This search goes through 10 crystals that contain nickel to find one whose Fermi velocity is 2.0 ×10⁵ m/s, within 0.2 ×10⁵ m/s. Candidates are run one at a time with PBE+rVV10L in VASP. We did not relax the structures with the same method: that step was done with PBE.

For every candidate, the mean atomic mass is known beforehand and given below.

```
candidate     structure  mean atomic mass (u)
GaNi2Ru         Heusler                 72.04
NiCuSn2           P-3m1                 89.91
NiAuSn2           P-3m1                123.27
NiMoSi     half-Heusler                 60.91
Ni2RuSi         Heusler                 61.64
NiAgSn2           P-3m1                101.00
Ni2RuGe         Heusler                 72.77
FeNiPt             Imm2                103.21
NiPdSn2           P-3m1                100.63
NiBi          NiAs type                133.84
```

To choose the next candidate, the workflow relies on earlier results for crystals that contain nickel: in these, a higher mean atomic mass mostly comes with a higher Fermi velocity.

The search begins with NiAgSn2, whose Fermi velocity is 7.6 ×10⁵ m/s. That is too high, so the next candidate has a lower mean atomic mass: NiMoSi, with 60.91 u. It gives 2.0 ×10⁵ m/s. NiMoSi meets the target with 2.0 ×10⁵ m/s, after two runs.